For MgZn2O3 (P3m1), we search for the strain along [0001] under uniaxial stress that brings the phonon-limited electron mobility at 300 K along the stress to 223.5 cm²/(V s) within 0.5 cm²/(V s). Each run is a PBEsol calculation in Quantum ESPRESSO. The mobility also draws on other calculations: HSE06 bands from VASP, and GGA electron–phonon couplings from Quantum ESPRESSO. Only the settings 0, +0.5, +1 and +1.5 % can be computed, and the search is restricted to these values.

At 0 %, the first calculation gives 212.6 cm²/(V s). Since the first run, at the very edge of the range, fell short of the target, the search could only move one way. The run at +1 % followed and returned 221.2 cm²/(V s). A straight line through the last two runs reaches the target at about +1.27 %. The nearest available setting is +1.5 %, which gives 223.5 cm²/(V s). This meets the target of 223.5 cm²/(V s) within the tolerance, so no further runs are needed.